## Crystals that contain oxygen screened for a prescribed density

A density of 8.62 g/cm³, within 0.20 g/cm³, is the target of this search among 17 crystals that contain oxygen. For each candidate, the density is obtained from a separate PBEsol calculation in GPAW 26.7.0.

The mean atomic mass of each candidate is already known and is listed in the following table.

| candidate | mean atomic mass (u) |
|---|---|
| P2Te2O9 (Cc) | 35.5 |
| MgTiO3 (R3m) | 24.0 |
| Sr3Sc2HfO9 (P-3m1) | 45.0 |
| GeO2 (C2/m) | 34.9 |
| Mg3CuO4 (Pm-3m) | 25.1 |
| CoPdO2 (R-3m) | 49.3 |
| Na2NbBiO6 (Fm-3m) | 44.4 |
| TiNbPb2O6 (P4/mmm) | 65.1 |
| SnSe2O6 (P2_1/c) | 41.4 |
| TiSnPb2O6 (I4/m) | 67.7 |
| TiPbSO2 (P4mm) | 63.8 |
| Ca2ReWO6 (Fm-3m) | 54.6 |
| MgOsO3 (R-3) | 52.5 |
| ZrSeO (P4/nmm) | 62.1 |
| Zr2SiGeO8 (Pm) | 34.3 |
| Na2ZrMoO6 (R3) | 32.9 |
| Ge3SnO8 (Immm) | 38.7 |

Candidates are selected using a trend found in earlier results for crystals that contain oxygen: those with a higher mean atomic mass mostly have a higher density.

1. The search starts with Na2ZrMoO6, which gives 4.53 g/cm³.
2. The last result falls short of the target. A candidate with a higher mean atomic mass is therefore calculated: TiSnPb2O6 (67.7 u), which yields 8.85 g/cm³.
3. Drawing a straight line through the last two points, the target should sit near a mean atomic mass of 65.8 u. TiNbPb2O6 is nearest among those left, with 65.1 u, and comes out at 8.57 g/cm³.

The target is thereby met within the tolerance, and this crystal is taken as the one looked for.